Here the question is at which strain along [001] under uniaxial stress the uniaxial stress of CdTe (zinc blende) comes to −0.17 GPa (within 0.03 GPa). Calculations with Stillinger-Weber in LAMMPS provide the answer. Runs are available at -1, -0.5, +0.5 and +1 % and at no other settings.

Beginning at +1 %, we find 0.32 GPa.

The value so far is too high. Since more stretching needs more tensile stress, the next run moved to +0.5 %, which gave 0.16 GPa.

Following a straight line through the two most recent runs, we expect the target around −0.53 %. At −0.5 %, the nearest available setting, we obtain −0.16 GPa.

The result falls within the tolerance, so this setting is the one we keep.